Which of 10 films with (001) faces has a surface energy of 2.505 J/m², within 0.060 J/m²? We calculate the surface energy one candidate at a time with rigid-ion Morse in LAMMPS 22 Jul 2025.

For each candidate, the mean nearest-neighbour distance is known from earlier calculations and is listed below.

```
candidate     crystal structure    film  mean nearest-neighbour distance (Å)
Ba2MnO3(001)               C2/c   6.3 Å                                 2.25
Al4GeO8(001)               C2/m  15.1 Å                                 1.75
BaO(001)              rock salt   5.5 Å                                 2.75
TiGeO4(001)             P-42_1m  17.6 Å                                 1.87
Si2SnO6(001)               C2/c   5.1 Å                                 1.65
CaSnO3(001)                Pnma   8.4 Å                                 2.07
SnO2(001)                rutile   9.7 Å                                 1.98
MgO(001)              rock salt  17.0 Å                                 2.12
MnO(001)              rock salt  11.1 Å                                 2.22
CaO(001)              rock salt   7.2 Å                                 2.39
```

Earlier results for films with (001) faces show that a larger mean nearest-neighbour distance mostly goes with a lower surface energy, which guides the choice of candidates. The first candidate is BaO(001), with a surface energy of 0.576 J/m². This is too low, so a crystal with a smaller mean nearest-neighbour distance follows: SnO2(001), with 1.98 Å. It gives 2.499 J/m². This crystal meets the target of 2.505 J/m² within the tolerance, so the search stops here.